### Tuning the Fermi velocity of K (bcc) by pressure

The aim here is to find the pressure at which K (bcc) has a Fermi velocity of 8.443 ×10⁵ m/s, to within 0.070 ×10⁵ m/s. The runs were done with PBEsol in VASP. Bear in mind that we can only look at 0, 2, 4 and 6 GPa, since those are the settings for which runs can be done here.

The search begins at 6 GPa, which gives 7.011 ×10⁵ m/s. The first run sat at one end of the available settings and its value came out too low. That leaves only the settings on one side, so the next run uses 4 GPa, which gives 7.631 ×10⁵ m/s. From the last two runs, a linear estimate places the target at about 1.4 GPa. At 2 GPa, the closest available setting, the result is 8.192 ×10⁵ m/s. That moved toward the target without reaching it. Going further, to 0 GPa, gives 8.463 ×10⁵ m/s. That meets the target within the tolerance, which ends the search after four runs.